# Screening crystals of space group P-3m1 for a specified formation energy

Which of 10 crystals of space group P-3m1 has a formation energy of −0.9096 eV/atom, within 0.1000 eV/atom? The formation energy is calculated with r2SCAN in the unnamed plane-wave code, one candidate at a time.

Earlier calculations provide the mean nearest-neighbour distance listed below for each candidate.

| candidate | mean nearest-neighbour distance (Å) |
|---|---|
| CuAgSb2 | 2.7277 |
| TiTaN2 | 2.1693 |
| In2O3 | 2.1555 |
| Ba3Zr2HfO9 | 2.2683 |
| TiTa | 2.8802 |
| HfPdTe4 | 2.7934 |
| LaAl2BiO6 | 1.9603 |
| Al3Rh2 | 2.4997 |
| Y3Mg2Sn | 3.1877 |
| TiNb2C3 | 2.2111 |

Among crystals of space group P-3m1, those with a larger mean nearest-neighbour distance have mostly had a higher formation energy in earlier results, and the search uses this.

1. Y3Mg2Sn is calculated first and gives −0.4004 eV/atom.
2. This is too high, so the next candidate has a smaller mean nearest-neighbour distance: HfPdTe4, with 2.7934 Å. It gives −0.6359 eV/atom.
3. The last two results, joined by a straight line, suggest a mean nearest-neighbour distance of about 2.3351 Å. The nearest candidate still available is Ba3Zr2HfO9 at 2.2683 Å. It gives −3.6180 eV/atom.
4. Following a linear estimate, the target should lie at a mean nearest-neighbour distance of about 2.7452 Å. No remaining crystal is closer to this than CuAgSb2, at 2.7277 Å. Its result is 0.0824 eV/atom.
5. Drawing a straight line through the two most recent results points to a mean nearest-neighbour distance of roughly 2.6045 Å. Among the candidates left, Al3Rh2 lies closest, at 2.4997 Å, and its calculation returned −0.8880 eV/atom.

The result is within the tolerance. This crystal is the one sought, found after five runs.